Which strain along [001] under uniaxial stress gives ZrTiN2 (P4/mmm) the wanted mean nearest-neighbour distance

I want to know at which strain along [001] under uniaxial stress the mean nearest-neighbour distance of ZrTiN2 (P4/mmm) reaches 2.1779 Å, within 0.0020 Å. I answer this with PBEsol calculations in VASP. The available runs cover -1.5, -1, -0.5 and 0 % and nothing in between.

Starting at −0.5 %, I obtain 2.1892 Å. With the value too high, I used what is known from physics: stretching a crystal usually moves its atoms apart. That pointed me to −1.5 %, and the run gave 2.1672 Å. A linear estimate gives about −1.01 %. The nearest available setting is −1 %, and there the value is 2.1782 Å. This result meets the target within the tolerance, and three runs were enough.